Finding the share of Sc replaced by Al that gives ScN (rock salt) a chosen maximum zone-centre vibration frequency

The aim is to find the share of Sc replaced by Al that brings the maximum zone-centre vibration frequency of ScN (rock salt) to 702 cm⁻¹, to within 4 cm⁻¹. Calculations use PBEsol in Quantum ESPRESSO. Runs can only be done at 0, 25, 50, 75 and 100 %.

First, at 0 %: 537 cm⁻¹. Starting from an extreme setting left just one direction open once the first value proved too low. Next in line is 25 %, which yields 561 cm⁻¹.

Still short of the target, though in the right direction, we continue to 75 % and get 700 cm⁻¹. This lies within the tolerance of the target, so the search ends after three runs.